The biaxial strain in the (0001) plane at which the volume per atom of MoS2 (P6_3/mmc) reaches 17.29 Å³, within 0.04 Å³, was determined by calculations with LDA in VASP. Only -1, 0, +1 and +2 % are available as settings for these runs.

A value of 16.76 Å³ was obtained from the first run, at -1 %.

It is known that stretching a crystal usually gives it more volume. With the current value too low, the search was therefore moved to 0 %, where 17.02 Å³ was found.

The last two runs, joined by a straight line, reach the target at about +1.0 %. The run at +1 %, the nearest available setting, gave 17.29 Å³.

This agrees with the target of 17.29 Å³ within the tolerance. In total, three runs were made.

All runs described above are listed below in the order in which they were made.

| strain (%) | volume per atom (Å³) |
|---|---|
| -1 | 16.76 |
| 0 | 17.02 |
| 1 | 17.29 |